The task is to find the biaxial strain in the (001) plane giving MgCo2Sn2S2 (C2/m) a net spin moment per atom of 0.013 μB, to within 0.005 μB. Runs are done with PBE in Quantum ESPRESSO. Runs are possible only at -4.5, -3, -1.5 and 0 %.

The first result, at 0 %, is 0.123 μB.

Result of the first run: too high, at the end of the range of settings. The search therefore continues on the one remaining side, with −3 %, which gives 0.012 μB. This meets the target: −3 %, with 0.012 μB, after two runs.